My question here is simple: what strain along [100] under uniaxial stress brings the volume per atom of ScAl2GaN4 (P4mm) to 9.39 Å³, give or take 0.01 Å³? To find out, I ran PBEsol calculations in CP2K. Only the following settings could be computed: -3, -2, -1 and 0 %.

The first calculation, at 0 %, comes out at 9.51 Å³. So far the value was too high. It is well established that stretching a crystal usually gives it more volume, so the next setting to try was -1 %, and it gave 9.45 Å³. Drawing a straight line through the last two results, I expect the target near -2.0 %. I ran the closest available setting, -2 %, and got 9.39 Å³. This falls within the tolerance, and I stopped there.

For completeness, here are all the runs described above, in the order I made them.

| strain (%) | volume per atom (Å³) |
|---|---|
| 0 | 9.51 |
| -1 | 9.45 |
| -2 | 9.39 |